This section seeks, among 13 point defects in crystals that contain calcium, a crystal whose change in volume per atom equals 8.5 % to within 0.2 %, with each candidate calculated in turn using r2SCAN as implemented in GPAW 26.7.0. The table below gives the distance to the site's neighbours of the candidates, taken from earlier calculations.

| candidate | crystal structure | defect | mean distance to neighbours (Å) |
|---|---|---|---|
| CaF2 | fluorite | Te-doped, cell of 24 atoms | 2.5395 |
| CaAl2Si2 | P-3m1 | 25% Ga | 2.5250 |
| CaPd2Si2 | I4/mmm | Ge-doped, cell of 25 atoms | 2.5163 |
| CaAl2 | cubic Laves | Ga-doped, cell of 24 atoms | 2.8373 |
| Ca2Y2As2C | P-6m2 | 12.5% Se | 3.0051 |
| Na3CaYSe4 | P-43m | Lu-doped, cell of 36 atoms | 2.7229 |
| SrCa3F8 | Pm-3m | 12.5% O | 2.6240 |
| CaTe2 | Pa-3 | As-doped, cell of 24 atoms | 2.5477 |
| CaSiGe | R3m | 25% Sb | 2.6517 |
| CaCd2C3N6 | C2/m | 16.7% O | 1.2113 |
| CaH2CClO3 | C2/m | Te-doped, cell of 32 atoms | 2.3395 |
| Ca2AsCl | P3m1 | Se-doped, cell of 36 atoms | 2.8692 |
| CaN2 | I4/mmm | 25% C | 1.2127 |

The choice of candidates is guided by earlier results for point defects in crystals that contain calcium, in which the change in volume per atom is mostly smaller where the distance to the site's neighbours is larger. The search begins with Ge-doped CaPd2Si2, whose change in volume per atom comes out as 0.7 %. Since this is too low, a crystal with a smaller distance to the site's neighbours is taken next: CaCd2C3N6 with 16.7% O, with a distance to the site's neighbours of 1.2113 Å, which gives 8.6 %. This is accordingly the crystal that the search set out to find.